Out of 16 crystals that contain tin, I want one whose volume per atom comes to 23.10 Å³ within 0.70 Å³. The calculations use PBEsol in VASP, and I do them for one candidate at a time.

The mean atomic mass of each candidate is known in advance, as listed here.

| candidate | structure | mean atomic mass (u) |
|---|---|---|
| ZnAu2SnO4 | P-3m1 | 80.25 |
| Cd3Ag3Sn2 | Pmm2 | 112.28 |
| K2SnAs2S6 | P-3 | 49.01 |
| Cs2SnCl6 | Fm-3m | 66.36 |
| ZrSn2Pb3O9 | P4/mmm | 72.95 |
| Zr3SnO8 | C2/m | 43.36 |
| CaLiSn | P6_3/mmc | 55.24 |
| SnS2 | Fd-3m | 60.94 |
| ZrNbSn2O6 | Pmm2 | 51.75 |
| HfSnS4 | Imma | 70.91 |
| Mg4TiSnO8 | P2/m | 27.98 |
| Mg2CuSn | F-43m | 57.72 |
| MgSn2Bi2 | R-3m | 135.94 |
| SrSc2SnO6 | R32 | 39.22 |
| LiNi3Cu3Sn | Amm2 | 61.55 |
| Ga2SnTe | I-42d | 96.44 |

Earlier results for crystals that contain tin show that those with a higher mean atomic mass mostly have a larger volume per atom. I used this to guide the choice.

I began with Ga2SnTe. Its volume per atom comes out as 29.57 Å³. The value lies above the target, which points to a lower mean atomic mass. The next candidate is HfSnS4, with 70.91 u, and it yields 22.77 Å³. That is within tolerance of the target, so this is the crystal the search was for.